This search looks for the share of Cl replaced by Br at which the lattice parameter a of BeCl2 (Ibam) equals 5.50 Å, with a tolerance of 0.01 Å. The calculations are done with PBE+D3(BJ) in VASP. Only the settings 0, 25, 50, 75 and 100 % can be computed.

Starting at 50 %, the calculation returns 5.43 Å. The value is below the target, but the direction of change is not yet known. At 25 %, a second run gives 5.30 Å. The last two runs, joined by a straight line, meet the target near 63 %. Of the available settings, 75 % is closest. It gives 5.45 Å. A straight line through the last two runs reaches the target at about 92 %. The nearest available setting is 100 %, which gives 5.50 Å. The search ends here, after four runs. The result is within the tolerance.